MgAl2O4 (spinel): setting the minimum direct gap by strain along [110] under uniaxial stress

The goal is the strain along [110] under uniaxial stress at which MgAl2O4 (spinel) has a minimum direct gap of 5.081 eV, to within 0.020 eV. Runs use PBEsol in the unnamed plane-wave code. The calculations can be run at -1, 0, +1 and +2 % and at no other settings.

Starting at 0 %, the result is 5.218 eV. The value is too high. With a single point the direction is unclear, so we try -1 %, which gives 5.221 eV. The result moved away from the target, and the next run goes the other way, to +2 %. It gives 5.049 eV. The last two runs, joined by a straight line, point to about +1.4 %. The closest setting we can use is +1 %, giving 5.134 eV. The closest result is 5.049 eV for +2 %, which is still outside the tolerance. Its neighbour setting gives a result on the other side of 5.081 eV, so the target lies between +1 % and +2 %. A straight line through both results crosses the target at about +1.6 %.